A crystal with a longitudinal speed of sound of 6.83 km/s, within 0.10 km/s, was searched for among 9 crystals of space group I4mm. To this end, the longitudinal speed of sound was computed with UPET 0.3.1, using PET-OMAD-S, for one candidate at a time.

The following table gives the known mean atomic mass for each candidate.

| candidate | mean atomic mass (u) |
|---|---|
| YScInN3 | 48 |
| Zr2VCN2 | 46 |
| Nb2VCN2 | 46 |
| Hf2TiNb2N5 | 66 |
| LaIrSi3 | 83 |
| Zr3Hf3WN7 | 78 |
| Hg4PbSe2S3 | 126 |
| HfTiNbC3 | 59 |
| ZrTiMoN3 | 46 |

Earlier results for crystals of space group I4mm show that those with a higher mean atomic mass mostly have a lower longitudinal speed of sound. This trend was used to guide the choice of candidates.

The calculation for YScInN3, chosen as the first candidate, yielded 6.99 km/s.

The value being above the target, the next candidate was HfTiNbC3, which has a higher mean atomic mass (59 u). It gave 7.33 km/s.

With HfTiNbC3, the result departed from the target despite the rule of thumb, so the mean atomic mass is evidently not decisive on its own. The search was then continued. As the value was too high, Hf2TiNb2N5 was taken next because of its higher mean atomic mass of 66 u. A value of 6.79 km/s was obtained.

With this value, the crystal sought was found, and no further candidates were examined.